# Target effective hole mass across crystals that contain boron

Which of 10 crystals that contain boron has an effective hole mass of 3.050 mₑ, within 0.090 mₑ? The effective hole mass is calculated with PBEsol in SIESTA, one candidate at a time. From earlier calculations, the candidates have the following band gaps:

| candidate | band gap (eV) |
|---|---|
| InB2N3 (Cmc2_1) | 2.73 |
| Al2BAsP2 (I-4m2) | 0.58 |
| LiPbBO4 (I-4) | 1.25 |
| B2PN (P-4m2) | 0.32 |
| Ga2BAs2P (Imm2) | 0.33 |
| AlGaIn5BP8 (Pm) | 0.48 |
| InB2N3 (P3m1) | 0.44 |
| LiBS2 (R3m) | 0.77 |
| In5B3N8 (Cmm2) | 0.53 |
| NaBO2 (P2_1/c) | 4.35 |

For crystals that contain boron, earlier results show band gap and effective hole mass mostly rising together. A larger band gap therefore points to a larger effective hole mass. The search starts with InB2N3 (P3m1), which gives 0.502 mₑ. Below the target. Next is NaBO2, whose band gap is larger at 4.35 eV, giving 3.024 mₑ. This crystal is the one sought, and the search ends.